We search for the strain along [001] under uniaxial stress that brings the volume per atom of AlInB2P4 (Amm2) to 16.73 Å³. The tolerance is 0.01 Å³. All runs use PBEsol in the unnamed code. The runs are limited to -1, 0, +1 and +2 %.

The search begins with a run at 0 %, which gives 16.59 Å³. The current value is too low. The next setting follows from physics, because stretching a crystal usually gives it more volume. We choose +2 %. It yields 16.72 Å³. The tolerance is met, so the search ends. It took two runs in total.